For MnS (NiAs type), the aim is to find the pressure at which the density becomes 5.6 g/cm³, within 0.1 g/cm³. This was done with PBE, using the unnamed plane-wave code. I should say that runs are possible at 0, 5, 10, 15 and 20 GPa and at nothing in between.

I started at 15 GPa, which gave 5.9 g/cm³. The value so far is too high. Since pressure raises the density, the next setting belongs on the side that corrects this, so I tried 5 GPa, which gives 5.0 g/cm³. Going by a straight line through the last two points, the target should be reached near 11.7 GPa. The nearest available setting, 10 GPa, gave 5.6 g/cm³. This result is close enough to 5.6 g/cm³, so no further runs are needed. The search took three runs in total.